ZnCdTe2 (P-4m2): finding the biaxial strain in the (110) plane that gives the wanted strain normal to the plane

This report tracks a search: we vary the biaxial strain in the (110) plane for ZnCdTe2 (P-4m2) until its strain normal to the plane reaches -3.235 % within 0.300 %, calculating with PBE in SIESTA. We restrict the search to -2.4, -1.2, +1.2 and +2.4 %, since the setup allows runs at these settings only.

At -1.2 %, the first calculation yields 1.538 %. The result so far is too high. Since a crystal that is stretched in a plane usually gets thinner across it, the search moves to +1.2 %, which gives -1.562 %.

A straight line through the last two runs reaches the target at about +2.5 %. The nearest available setting is +2.4 %, and it gives -3.136 %. The value is close enough to -3.235 %, so no further runs follow.